The search varies the strain along [110] under uniaxial stress until the uniaxial stress of CsCdF3 (cubic perovskite) matches 0.85 GPa within 0.10 GPa, using PBEsol in VASP 6.6.1. Runs are possible at -2, -1, +1 and +2 % only.

The initial setting is +2 %, and the result is 1.23 GPa. So far the result is too high, and more stretching needs more tensile stress. The next run therefore uses -1 % and yields -0.64 GPa. A straight line through the last two runs reaches the target at about +1.4 %. The nearest available setting is +1 %, and it gives 0.62 GPa. Between the neighbouring settings +1 % and +2 % the result passes 0.85 GPa, yet neither setting reaches the tolerance. The search reports +1 % as the closest, with 0.62 GPa, and estimates from a straight line that the target lies at about +1.4 %.